We screen 9 crystals that contain lead for a maximum zone-centre phonon frequency without LO shift of 212.21 cm⁻¹, allowing 10.00 cm⁻¹, with sequential PBE+D3(BJ) calculations in the unnamed code.

We list the known mean atomic mass of the candidates below.

```
candidate  structure  mean atomic mass (u)
ZnPbI4          R-3m                130.03
SiPbO3          Cmcm                 56.66
CdPbTeSe         R3m                131.55
PtPb2          P-3m1                203.16
PbSO          P4/nmm                 85.09
HgPbTeSe         R3m                153.59
MnPbI4          R-3m                128.29
ZnPb3O4         I4mm                 93.87
ZnPbTeSe         R3m                119.79
```

The choice of candidates follows a trend seen in earlier results for crystals that contain lead. In these, a higher mean atomic mass usually comes with a lower maximum zone-centre phonon frequency without LO shift. We start with PtPb2 and obtain a maximum zone-centre phonon frequency without LO shift of 115.78 cm⁻¹. Since the result is too low, the next candidate has a lower mean atomic mass. HgPbTeSe (153.59 u) gives 141.76 cm⁻¹. This is too low, so we turn to a crystal with a lower mean atomic mass: ZnPbI4, with a mean atomic mass of 130.03 u, gives 153.01 cm⁻¹. The value falls short of the target. We therefore choose ZnPbTeSe, whose mean atomic mass is lower at 119.79 u, and obtain 216.46 cm⁻¹. The value matches the target of 212.21 cm⁻¹ within the tolerance, so this crystal ends the search after four runs.